To find the pressure at which PbTiO3 (P4mm) has a lattice parameter a of 3.8875 Å (within 0.0020 Å), I ran a series of PBEsol calculations in SIESTA. The available settings are limited to 0, 2.5, 5, 7.5 and 10 GPa, so the answer has to be taken from among these.

At 0 GPa, the calculation gives 3.9082 Å.

Because pressure usually shortens the lattice parameters, and the current value is too high, the appropriate next step is 5 GPa. The run there gives 3.8886 Å.

This lies within the tolerance, so the search ends here.